Among 9 crystals of four elements, one with a maximum zone-centre phonon frequency without LO shift of 322.33 cm⁻¹, within 20.00 cm⁻¹, was sought by calculating candidates in sequence with UPET and PET-MAD-S 1.6. The mean atomic mass of each candidate is already known and is listed below.

```
candidate   structure  mean atomic mass (u)
ZnSnTeSe       P4/mmm                    98
GaCuSeS          P3m1                    61
Li3ScCl4F2     I4/mmm                    25
InBSbP           P3m1                    70
Ti2NbWO8         Imm2                    42
MgBeHg2Te4       P3m1                   118
Cd4Pb4SeS7         Cm                    99
Rb2Li2AsBr        R3m                    57
HfTiPC           P3m1                    67
```

Among crystals of four elements, a higher mean atomic mass has mostly gone with a lower maximum zone-centre phonon frequency without LO shift in earlier results. This guided the choice of candidates.

1. I began with Rb2Li2AsBr, which gave 364.41 cm⁻¹.
2. This is too high, so I turned to a crystal with a higher mean atomic mass: GaCuSeS, whose mean atomic mass is 61 u. It gave 312.26 cm⁻¹.

Its value matches the target of 322.33 cm⁻¹ within the tolerance, so this is the crystal I was looking for.